This page records a search among 8 crystals of space group P2/m for a formation energy of −0.43 eV/atom (tolerance 0.02 eV/atom). Each candidate was calculated individually with PET-OMat-S as implemented in UPET.

The following table lists the mean nearest-neighbour distance of each candidate, taken from earlier calculations.

| candidate | mean nearest-neighbour distance (Å) |
|---|---|
| CoNiCuAgSn4 | 2.59 |
| ZnSnPb6Te8 | 3.18 |
| TiNb2MoN4 | 2.19 |
| Al3WN4 | 2.04 |
| CoIr2RuSi8 | 2.38 |
| Ti2NbCo4Ag | 2.49 |
| MnNi2Pt3 | 2.64 |
| VPdTe2S2 | 2.48 |

Earlier results for crystals of space group P2/m show that those with a larger mean nearest-neighbour distance mostly have a higher formation energy. This tendency guides the choice of the next candidate.

The search begins with TiNb2MoN4, which gives −0.96 eV/atom.

The next candidate is MnNi2Pt3, selected for its larger mean nearest-neighbour distance of 2.64 Å, since the previous value was too low. Its result is −0.21 eV/atom.

Linear estimate from the last two results: a mean nearest-neighbour distance of about 2.51 Å. The closest remaining candidate is Ti2NbCo4Ag, at 2.49 Å. It gives −0.17 eV/atom.

Against the rule of thumb, Ti2NbCo4Ag takes the result further from the target. This indicates that the mean nearest-neighbour distance does not account for everything, and the search is continued. As the result exceeds the target, the search moves to a smaller mean nearest-neighbour distance. The next candidate, CoIr2RuSi8 (2.38 Å), yields −0.42 eV/atom.

This is the crystal that was looked for, and the search concludes after four runs.